## Screening of point defects in crystals that contain titanium by substitution energy

Sought: a crystal among 10 point defects in crystals that contain titanium whose substitution energy is 9.39 eV, within 0.40 eV. The substitution energy is obtained with SevenNet-l3i5+D3(BJ) in SevenNet, for one candidate at a time. The following table lists the candidates together with their change in volume per atom, taken from earlier calculations.

| candidate | crystal structure | defect | change in volume (%) |
|---|---|---|---|
| SrTiO3 | cubic perovskite | Si-doped, cell of 40 atoms | 3.3 |
| HfTiCl8 | P2 | I-doped, cell of 30 atoms | 2.9 |
| HfTi3O8 | Cm | Nb-doped, cell of 36 atoms | 1.2 |
| TiSi3O8 | Immm | As-doped, cell of 36 atoms | 18.4 |
| TiSnS4 | P3m1 | Bi-doped, cell of 24 atoms | 0.9 |
| BaTiO3 | Amm2 | F-doped, cell of 30 atoms | -0.1 |
| HfTiS4 | P3m1 | In-doped, cell of 24 atoms | 2.7 |
| TiSnSe4 | P3m1 | Cl-doped, cell of 24 atoms | 0.5 |
| ZrHf2TiO8 | Pmm2 | F-doped, cell of 24 atoms | 0.6 |
| ZrTiPb2O6 | Pmm2 | Cl-doped, cell of 40 atoms | 2.7 |

In the earlier results for point defects in crystals that contain titanium, the substitution energy was mostly higher for crystals whose change in volume per atom is larger. This trend guided the order in which candidates were examined.

The calculation for the first candidate, Cl-doped ZrTiPb2O6, yields 1.84 eV. A crystal with a larger change in volume per atom is required, as the last value is too low. As-doped TiSi3O8, whose change in volume per atom is 18.4 %, yields 9.35 eV. The target 9.39 eV is thereby met, so this crystal was taken as the one looked for.